The question here is which of 9 crystals of space group C2/m that contain fluorine has a band gap on the k-point mesh of 1.90 eV, to within 0.10 eV. I calculated the band gap on the k-point mesh of the candidates one after another with PBE+U, using VASP. Gaps under 0.1 eV are given as zero. The formation energy of every candidate is known from earlier calculations and is given in the following table.

\begin{tabular}{lr}
\hline
candidate & formation energy (eV/atom) \\
\hline
KMnCu2F7 & -2.367 \\
Li5NiF8 & -2.847 \\
Li2MnCoF7 & -2.741 \\
Ni2Ag2F7 & -1.885 \\
Na5NiF8 & -2.683 \\
CsCrCoF6 & -2.893 \\
K2MnF5 & -2.978 \\
Hf2FeAgF11 & -3.488 \\
NiSnOF5 & -2.175 \\
\hline
\end{tabular}

Earlier results for crystals of space group C2/m that contain fluorine show that those with a higher formation energy mostly have a smaller band gap on the k-point mesh. I used this trend to guide the choice of candidates.

The first candidate was Ni2Ag2F7, for which I obtained a band gap on the k-point mesh of 0.00 eV. The result lies below the target, which calls for a lower formation energy. I took Na5NiF8, at -2.683 eV/atom, and its calculation gave 1.93 eV. This agrees with 1.90 eV within the tolerance, so no further candidates needed to be examined.